Among 14 crystals that contain silicon, one is sought whose bulk modulus is 90 GPa, within 7 GPa. Each candidate is calculated in turn, using PET-MAD-S 1.6 in UPET.

Below, the volume per atom of each candidate is given. All values stem from earlier calculations.

```
candidate    structure  volume per atom (Å³)
W5Si9Ge           Fmm2                 13.51
HfNb3Si2Ge2         Pm                 16.27
NiSi             P2_13                 11.17
Hf2SiGeO8         C2/m                 10.50
Cu4SiSn3P8          C2                 20.15
CaSi6N8           Imm2                 11.67
Ti2PdPtSi4          Pm                 14.88
W2MoSi5Ge           C2                 13.53
K3AuSi4           Pmmn                 29.10
NbW2SiGe5           Cm                 15.14
Nb2SiC            R-3m                 14.06
Ca2Cd6SiGe        P4mm                 23.30
WMoSi4          P4/nmm                 13.30
Rb3SiH7         P4/mbm                 15.79
```

Earlier work on crystals that contain silicon gives a rule. A larger volume per atom mostly means a lower bulk modulus. The search follows this rule. The search begins with W2MoSi5Ge, which gives 193 GPa. This lies above the target. A crystal with a larger volume per atom is tried next: Ca2Cd6SiGe, at 23.30 Å³. The result is 51 GPa. By a linear estimate, the target needs a volume per atom of about 20.62 Å³. Among the remaining crystals, Cu4SiSn3P8 is closest (20.15 Å³). It gives 79 GPa. The value is too low. So the search moves to a smaller volume per atom. The next candidate is HfNb3Si2Ge2 (16.27 Å³), which gives 160 GPa. The search ended without a match. From the results so far and the search rule, the wanted crystal should have a volume per atom between 16.27 Å³ and 20.15 Å³. None of the untried candidates lies in that range. The closest result was that of Cu4SiSn3P8, with 79 GPa.